Using PBEsol in VASP 6.6.1, we look for the biaxial strain in the (010) plane at which the in-plane stress of W2MoSi6 (C222) comes to −5.52 GPa, with a tolerance of 0.50 GPa. Only the settings -1, -0.5, +0.5 and +1 % are open to us for calculations.

We start at +1 % and obtain 5.09 GPa. The current value is too high, and more stretching needs more tensile stress. The next setting is therefore +0.5 %. It returns 2.59 GPa. Drawing a straight line through the last two results, we place the target at about −1.12 %. At −1 %, the nearest setting we can use, the result is −5.48 GPa. The search stops here, with three runs in total, because this value matches −5.52 GPa closely enough.